## Which of the crystals of three elements meets the band gap requirement

Which of 10 crystals of three elements has a band gap of 1.39 eV, within 0.10 eV? To answer this, the band gap is calculated with PBE+D3 in VASP for one candidate after another. All calculations used structures that had been relaxed beforehand with PBE.

The known mean atomic mass of all candidates is listed below.

```
candidate  structure  mean atomic mass (u)
BaGeO3           R32                  51.6
SiCO4         C222_1                  17.3
CaGa3Si         I4mm                  55.5
Cd2SeS          R-3m                  84.0
Al2GaN3           Cm                  27.6
Na3Li5Se4      P-43m                  35.0
Na4AgCl5        Immm                  37.7
Si4GeC3           Cm                  27.6
GaCuSe2        I-42d                  72.8
Cd6HgTe7         R3m                 126.3
```

The selection is guided by a trend seen in earlier results for crystals of three elements: a higher mean atomic mass mostly comes with a smaller band gap.

The search begins with Al2GaN3. Its band gap is 3.19 eV.

That is too high. A candidate with a higher mean atomic mass is needed, so CaGa3Si (55.5 u) comes next and gives 0.00 eV.

From the last two results, a straight line reaches the target at a mean atomic mass of roughly 43.3 u. The remaining candidate closest to this is Na4AgCl5, at 37.7 u, and it gives 2.68 eV.

A linear estimate puts the target at a mean atomic mass of about 46.3 u. Of the remaining crystals, BaGeO3 comes closest with 51.6 u, and its calculation gives 0.81 eV.

The search stops here. Based on the results collected and the rule used for the search, the crystal we are looking for should have a mean atomic mass between 37.7 u and 51.6 u, but no candidate that has not yet been tried lies in that interval. The nearest value found was 0.81 eV, for BaGeO3.